Using PET-MAD-S 1.6 in UPET 0.3.1, I searched for the strain along [010] under uniaxial stress at which the volume per atom of Ta2O5 (C2/m) equals 17.21 Å³, within a tolerance of 0.03 Å³. Runs are possible only at the following settings: -1.6, -0.8, 0, +0.8 and +1.6 %.

The calculation at 0 %, the first of the series, gave 17.30 Å³. This value is too high. As one run does not show which way to go, I tried +0.8 % next, which gave 17.20 Å³. As this is within the tolerance, no further runs were needed. The search took two runs in total. Between the runs, exactly 17.21 Å³ would lie at about +0.720 %, by interpolation.